A target band gap among crystals of space group P4mm

Which of 8 crystals of space group P4mm has a band gap of 3.33 eV, within 0.09 eV? To find out, we calculate the band gap with AM05 in VASP 6.6.1 for one candidate after another. The crystal structures were relaxed beforehand with a different method, r2SCAN. The following table lists the known mean atomic mass of each candidate.

```
candidate,mean atomic mass (u)
TaVSi2P2,58.3
Ba3ZrTi2O9,49.5
ZrSnPb2O6,72.0
TaVSi2As2,73.0
Sr2Cu2SeSF2,56.4
TaVSi2AsP,65.7
Sr2Li2SeSF2,42.3
Sr2Au2SeSF2,89.8
```

In earlier results for crystals of space group P4mm, the band gap was mostly smaller when the mean atomic mass was higher. The next candidate is chosen with this in mind.

For the first candidate, TaVSi2AsP, the band gap comes out as 0.00 eV. Since the value falls short of the target, Ba3ZrTi2O9 was taken next because of its lower mean atomic mass of 49.5 u. The result is 1.80 eV. Too low. Moving to a lower mean atomic mass, the search takes Sr2Li2SeSF2, at 42.3 u, which returns 3.28 eV. This is the crystal we were looking for, and the search ends here.